Here I determine, with r2SCAN calculations in VASP, the pressure at which ZrP (rock salt) has a volume per atom of 17.93 Å³ within 0.04 Å³. I could only run the calculations at 0, 2.5, 5 and 7.5 GPa.

I start at 0 GPa, which gives 18.51 Å³.

The value so far is too high. Since pressure lowers the volume per atom, I moved to 5 GPa, which gave 17.91 Å³.

It meets the target of 17.93 Å³ within the tolerance, so I made no further runs.

An interpolation between runs puts exactly 17.93 Å³ at about 4.83 GPa.